Finding a target volume per atom among crystals that contain sodium

This section records a search among 9 crystals that contain sodium for one with a volume per atom of 31.219 Å³, within 0.700 Å³. Each candidate was calculated in turn with PBE in VASP.

The table below gives the known mean atomic mass of every candidate.

| candidate | structure | mean atomic mass (u) |
|---|---|---|
| Na3Bi | P6_3/mmc | 69 |
| NaCu2AuHg2I8 | F222 | 126 |
| Na2MnZnAs2 | P-4m2 | 53 |
| Na3Ag2F5 | Immm | 38 |
| NaAgH2O2 | Pm | 27 |
| Na3CoO3 | I-43m | 25 |
| Na2S | P6_3/mmc | 26 |
| Na5AuSO2 | P4/mmm | 42 |
| NaNbSb2O6 | P4mm | 46 |

For crystals that contain sodium, earlier results indicate that a higher mean atomic mass mostly goes with a larger volume per atom, and I chose the candidates with this in mind.

My first calculation was for Na3Ag2F5. The result is 14.283 Å³. Too low, so I looked for a higher mean atomic mass and took NaCu2AuHg2I8 (126 u). The result is 38.828 Å³. Since the result is too high, the next candidate has a lower mean atomic mass. I chose Na3Bi (69 u), which gives 31.547 Å³. This is the crystal sought, with a value that matches 31.219 Å³ within the tolerance.